**GaIn3O6 (R3): locating the share of In replaced by Bi that yields a chosen volume per atom**

The question is at which share of In replaced by Bi the volume per atom of GaIn3O6 (R3) reaches 12.4 Å³, within 0.1 Å³. Calculations with PBE in VASP are used to answer it. No settings other than 0, 33.3, 66.7 and 100 % could be computed in this series.

The initial run at 33.3 % returned 13.1 Å³. As the value is too high and the direction is not yet known, a second point was calculated at 100 %. The result was 15.2 Å³. A linear estimate from the last two results places the target near 11 %. The run at 0 %, the closest setting available, gave 12.4 Å³. The target is thus met within the tolerance, and the search concludes.